### Searching among crystals that contain oxygen for a chosen density

Which of 11 crystals that contain oxygen has a density of 3.4 g/cm³, within 0.2 g/cm³? To answer this, the density of one candidate after another is calculated with SevenNet-l3i5 in SevenNet 0.13.0.

Each candidate's mean atomic mass, which is already available, is given in the table below.

| candidate | mean atomic mass (u) |
|---|---|
| CaTi2PbSeO5 (Amm2) | 50 |
| ScIn3O6 (Cm) | 49 |
| TaO2 (P4_2/mnm) | 71 |
| Ba2TaBiO6 (C2/m) | 76 |
| LiGaO2 (P4/mmm) | 27 |
| Y2CN2O2 (P-3m1) | 36 |
| LiNiClO6 (P312) | 22 |
| Sr2TiPbO6 (I4/m) | 53 |
| GdAlGa2O6 (Cm) | 42 |
| HgSO4 (Pmn2_1) | 49 |
| Ti2Al3N3O4 (I-4m2) | 24 |

The search is guided by a trend seen in earlier results for crystals that contain oxygen, where a higher mean atomic mass mostly comes with a higher density.

The search starts with ScIn3O6. Its calculated density is 6.0 g/cm³. To bring the value down toward the target, we move to a lower mean atomic mass with LiNiClO6, whose mean atomic mass is 22 u. Its result is 3.5 g/cm³. Its result matches the target of 3.4 g/cm³ within the tolerance, so the search stops after two runs with this crystal.